The aim is to find the biaxial strain in the (001) plane at which Si5Sn (I-4m2) has a mean nearest-neighbour distance of 2.435 Å, within 0.002 Å. Each run is a GFN1-xTB calculation in tblite 0.8.0. No settings other than -3, -1.5, 0, +1.5 and +3 % can be run.

The search begins at 0 %, which gives 2.440 Å.

Value too high. The correction follows from the fact that stretching a crystal usually moves its atoms apart, so -3 % is run next and gives 2.417 Å.

With the target between the values at -3 % and 0 %, the next setting is -1.5 %, which lies between the two. The result is 2.428 Å.

Between the neighbouring settings -1.5 % and 0 % the result passes through 2.435 Å, yet neither is within tolerance. The nearer of the two is 0 %, giving 2.440 Å. The linear estimate for the target is about -0.6 %.